**Tuning the minimum direct gap of InAgCl4 (C2/m) through the biaxial strain in the (100) plane**

The aim of this part of the work was to locate the biaxial strain in the (100) plane for which the minimum direct gap of InAgCl4 (C2/m) equals 2.345 eV within a tolerance of 0.006 eV. The calculations were carried out with r2SCAN in VASP. Prior to these calculations, the crystal structures were relaxed with PBE+D3(BJ). Since runs are possible only at -1.5, -0.75, 0, +0.75 and +1.5 %, the answer is restricted to these values.

An initial calculation at 0 % yields 2.298 eV.

The value is below the target, but a single point cannot reveal which way to move, so a further calculation at -0.75 % was performed. It gives 2.324 eV.

From a linear estimate through the previous two runs, the target should lie at about -1.36 %. The closest setting that can be used is -1.5 %, and it gives 2.348 eV.

The result is thus within the tolerance, and the search concluded after three runs in total.